### Finding a formation energy match among crystals of space group C2

This search looks for a crystal among 14 crystals of space group C2 whose formation energy comes to −1.97 eV/atom, to within 0.08 eV/atom. Each is calculated in turn with r2SCAN in VASP 6.6.1. Mean nearest-neighbour distance of the candidates, from earlier calculations:

```
candidate     mean nearest-neighbour distance (Å)
In4B2Sb3As3                                2.3542
ZrHfN2                                     2.2444
ZnCdCu4Sn2S8                               2.3330
Mg2Cd3HgTe6                                2.8171
Si3SnO8                                    1.6440
AlGaCdTe2S2                                2.4220
Cd2Ge2AsP3                                 2.4049
Ge3SnO7                                    1.8126
Si3Ge5Pb2                                  2.4665
SiGe2SnO8                                  1.7125
Fe2Se2S                                    2.2970
Al3Mo3SiGe2                                2.5914
GaWP                                       2.4855
MgZn3C4N8                                  1.4168
```

Among crystals of space group C2, earlier results link a larger mean nearest-neighbour distance to a higher formation energy in most cases. The search uses this to pick the next candidate. Starting point Al3Mo3SiGe2, result −0.31 eV/atom. This is too high, so a crystal with a smaller mean nearest-neighbour distance comes next: Ge3SnO7, whose mean nearest-neighbour distance is 1.8126 Å. It gives −1.62 eV/atom. The last two points, joined by a straight line, reach the target at mean nearest-neighbour distance ≈ 1.6045 Å. Next Si3SnO8 (1.6440 Å): −2.64 eV/atom. A straight line through the last two results puts the target at a mean nearest-neighbour distance of about 1.7547 Å. Closest remaining: SiGe2SnO8 (1.7125 Å), giving −2.01 eV/atom. The result is close enough to −1.97 eV/atom, so this crystal is the one. Search finished.